### Finding the share of Cd replaced by Mg that gives ZnCdO2 (P3m1) a chosen lattice parameter a

At what share of Cd replaced by Mg does the lattice parameter a of ZnCdO2 (P3m1) reach 3.3565 Å, within 0.0070 Å? We answer this with calculations using SevenNet-0 in SevenNet 0.13.0. Only the following settings are available for runs: 0, 33.3, 66.7 and 100 %.

At 0 %, the starting point, the result is 3.4467 Å. The result at the extreme setting exceeds the target, which leaves settings on a single side. Of these, 66.7 % is the next to run, and it returns 3.3569 Å. That is within the tolerance, and the search is complete.